### A search among films that contain tungsten for a given density of states near the Fermi level

It is asked which of 16 films that contain tungsten has a density of states near the Fermi level of 1.078 states/eV per atom, within 0.030 states/eV per atom. The density of states near the Fermi level is calculated with PBE in VASP 6.6.1 for one candidate at a time.

The mean nearest-neighbour distance of each candidate is known from earlier calculations and is listed in the table below.

| candidate | crystal structure | film | mean nearest-neighbour distance (Å) |
|---|---|---|---|
| NbW2(100) | I4/mmm | 8.0 Å | 2.67 |
| WSi2(001) | I4/mmm | 11.7 Å | 2.57 |
| W2Si3Ge(001) | Imma | 4.0 Å | 2.52 |
| WMo2(001) | Fmmm | 20.2 Å | 2.71 |
| W3Si5Ge(010) | Fmm2 | 20.7 Å | 2.57 |
| VWO4(010) | Cmmm | 3.4 Å | 1.94 |
| W5Mo(010) | Cmmm | 20.2 Å | 2.73 |
| TaWCO(11-20) | P3m1 | 9.1 Å | 1.98 |
| ZrWN2(11-20) | P-6m2 | 3.7 Å | 2.05 |
| TaNb2W2Mo(010) | – | 9 Å, Ta at the surface | 2.74 |
| Co3W(0001) | P6_3/mmc | 6.1 Å | 2.48 |
| NbWMo(100) | Fmm2 | 8.0 Å | 2.60 |
| WSiC2(11-20) | R3m | 4.7 Å | 1.88 |
| NbW2Si6(100) | C2/m | 16.0 Å | 2.59 |
| WP2(010) | Cmc2_1 | 11.2 Å | 2.29 |
| TiW(010) | Cmmm | 13.7 Å | 2.71 |

Earlier results for films that contain tungsten show that those with a larger mean nearest-neighbour distance mostly have a higher density of states near the Fermi level. This is used to guide the choice of candidates. The first candidate is TaWCO(11-20), for which a density of states near the Fermi level of 0.357 states/eV per atom is obtained. This result is too low, so a crystal with a larger mean nearest-neighbour distance is taken next: NbW2(100), with a mean nearest-neighbour distance of 2.67 Å. It gives 1.062 states/eV per atom. The result lies within the tolerance of the target, so this is the crystal that was looked for, and the search is concluded after two runs.